A prescribed lattice parameter c for HfSi2GeO8 (P3m1) and the pressure required to reach it

It is asked at which pressure the lattice parameter c of HfSi2GeO8 (P3m1) reaches 9.37 Å, within 0.01 Å. The question is answered by calculations with PBE in GPAW. The settings open to calculation are restricted to 0, 1.5, 3 and 4.5 GPa.

At 0 GPa, the first run yields 9.41 Å. Because the current result is too high and pressure usually shortens the lattice parameters, the search proceeds to 1.5 GPa. The value found there is 9.38 Å. This value lies within the tolerance of the target, so the search is concluded after two runs.